For AlP (zinc blende), I searched for the biaxial strain in the (110) plane that brings the in-plane stress to 2.8 GPa ± 0.3 GPa. All runs used LDA in CP2K. In this setup, runs are possible only at -1.6, -0.8, +0.8 and +1.6 %.

The first run, at −0.8 %, gave −1.5 GPa. At this point the result is too low. I know that more stretching needs more tensile stress, so the next setting to try is +0.8 %. It gave 1.5 GPa.

A straight line through the last two runs reaches the target at about +1.49 %. The nearest available setting is +1.6 %, which gave 2.9 GPa. The result lies within the tolerance of the target, so no further runs are needed.